Determination of the biaxial strain in the (010) plane that yields a prescribed mean nearest-neighbour distance in SnO2 (Pbcn)

At which biaxial strain in the (010) plane does the mean nearest-neighbour distance of SnO2 (Pbcn) come to 2.032 Å, within 0.001 Å? This is determined below with PBEsol in VASP. The settings considered here are restricted to -2, -1, 0, +1 and +2 %.

At +1 %, a value of 2.049 Å is obtained. It is known that stretching a crystal usually moves its atoms apart. With the current value too high, the calculation was therefore repeated at -1 %, which yielded 2.037 Å. A straight line through the last two runs reaches the target at about -1.8 %. The nearest available setting, -2 %, gives 2.032 Å. The result is therefore sufficiently close to the target of 2.032 Å, and no further runs were needed.